Finding the biaxial strain in the (001) plane that gives NaAlSi (P4/nmm) the wanted strain normal to the plane

We want the biaxial strain in the (001) plane that brings the strain normal to the plane of NaAlSi (P4/nmm) to -0.97 %, allowing 0.10 % either way. Calculations with PBEsol in VASP settle this. The workflow supports runs at -2, -1, +1 and +2 % and at no other settings.

Our first run is at -1 % and gives 0.57 %.
The value so far is too high. Since a crystal that is stretched in a plane usually gets thinner across it, the next setting to try is +1 %, which gave -0.58 %.
Drawing a straight line through the last two results puts the target at about +1.7 %. We run at +2 %, the closest setting available, and get -1.19 %.
Between +1 % and +2 % the result crosses the target of -0.97 %, but there is no setting between them to try, and neither result is within the tolerance. The best we have is +2 %, at -1.19 %. A linear estimate puts the crossing near +1.6 %.